### Lattice parameter c of TiN (rock salt) as a function of share of N replaced by C

For TiN (rock salt), the lattice parameter c depends on share of N replaced by C. Which value gives 4.214 Å, within 0.005 Å? PBEsol calculations in VASP decide. Each run must use one of the listed settings. These are 0, 33.3, 66.7 and 100 %.

Run one is at 0 %. It yields 4.203 Å. The first run used the setting at one end of the range. Its result was too low. Only settings on one side remain, so 66.7 % comes next. It gives 4.257 Å. Between 0 % and 66.7 % the target is crossed. So the next run is at 33.3 %. It gives 4.228 Å. The search ends without a match. Settings 0 % and 33.3 % are neighbours, and 4.214 Å falls between their results. Both miss the tolerance. Of the two, 0 % comes closest at 4.203 Å. Linear interpolation puts the target near 15 %.